Using VASP 6.6.1 with HSE06, I determine which of 17 crystals that contain silicon has a band gap of 5.41 eV, to within 0.30 eV, by calculating one candidate after another. The crystal structures were relaxed beforehand with r2SCAN. Known beforehand is the mean atomic mass of each candidate, as listed here:

\begin{tabular}{lrr}
\hline
candidate & structure & mean atomic mass (u) \\
\hline
Cd2Cu4Si2TeSe7 & Cm & 75.97 \\
Y4SiO8 & C2/m & 39.36 \\
GaAgSiSe4 & I-4 & 74.51 \\
TiSi2GeO8 & Pm & 25.39 \\
WSiSn2O8 & R3m & 48.11 \\
Mg4SiGe & P4/mmm & 32.99 \\
Si3Ge2SnN8 & Cc & 32.88 \\
BaSi2 & P4\_332 & 64.50 \\
HfSiO4 & I4\_1/amd & 45.10 \\
Cu4SiSnTe6 & Cm & 97.21 \\
SiO2 & Pbca & 20.03 \\
ZrSi2GeO8 & Cm & 29.00 \\
SiSe2 & Fd-3m & 62.01 \\
Sc2SiGeO7 & Cm & 27.51 \\
BeSiN2 & I-42d & 16.28 \\
TiIrSi & P-62m & 89.39 \\
SiGe6O8 & F-43m & 39.46 \\
\hline
\end{tabular}

I guide the choice by a trend seen in earlier results for crystals that contain silicon: those with a higher mean atomic mass mostly have a smaller band gap.

1. I start with GaAgSiSe4. Its band gap comes out as 2.74 eV.
2. With the result below the target, I go to a lower mean atomic mass and calculate WSiSn2O8 (48.11 u). It gives 3.06 eV.
3. The last value is too low. I continue with Sc2SiGeO7, whose mean atomic mass of 27.51 u is lower, and get 6.45 eV.
4. From a straight line through the previous two points, I expect the target at a mean atomic mass of roughly 33.83 u. I calculate Mg4SiGe (32.99 u), the nearest one left, and obtain 0.40 eV.
5. The linear estimate points to a mean atomic mass of about 28.45 u. I take ZrSi2GeO8, whose mean atomic mass of 29.00 u is nearest among the remaining ones, and get 5.59 eV.

The result is close enough to 5.41 eV, so this crystal is my answer.